For YCuO2 (P6_3/mmc), the aim is a transverse strain of −0.3 % within 0.1 %, reached by varying the strain along [0001] under uniaxial stress. The runs use r2SCAN in the unnamed code. Runs can be carried out at -1.6, -0.8, +0.8 and +1.6 %, and at no other setting.

Starting at −0.8 %, the calculation returns 0.3 %. Physical reasoning fixes the next step. The present value is too high, and a crystal that is stretched in one direction usually shrinks across it, so the search continues with +0.8 %, giving −0.3 %. This satisfies the tolerance, which concludes the search.